The task is to find the biaxial strain in the (0001) plane that brings the mean nearest-neighbour distance of WN (WC type) to 2.2016 Å, within 0.0005 Å, using SevenNet-l3i5 in SevenNet. Our options for the calculation are -1.6, -0.8, 0, +0.8 and +1.6 %. Any answer has to be one of these.

At 0 %, the first calculation comes out at 2.2058 Å. We are too high at this point. The physics helps here: stretching a crystal usually moves its atoms apart. So we move to -0.8 %, and that gives 2.2033 Å. A straight line through the last two runs hits the target at about -1.34 %. The nearest available setting is -1.6 %, and there we get 2.2007 Å. That leaves us with no match. The neighbours -1.6 % and -0.8 % straddle 2.2016 Å without either meeting the tolerance. Closest is -1.6 %, with 2.2007 Å. If we just draw a straight line between their results, it reaches 2.2016 Å around -1.32 %.